At which biaxial strain in its plane does the minimum direct gap of MgAl2H8 (single layer) come to 5.38 eV, within 0.01 eV? We answered this with r2SCAN calculations in VASP. Only 0, +0.5, +1 and +1.5 % are available as settings for the runs.

The run at 0 % gives 5.49 eV. Since the first run used an extreme setting and came out too high, the search could only continue in one direction. +1 % was next and gave 5.38 eV. This lies within the tolerance, which ends the search after two runs.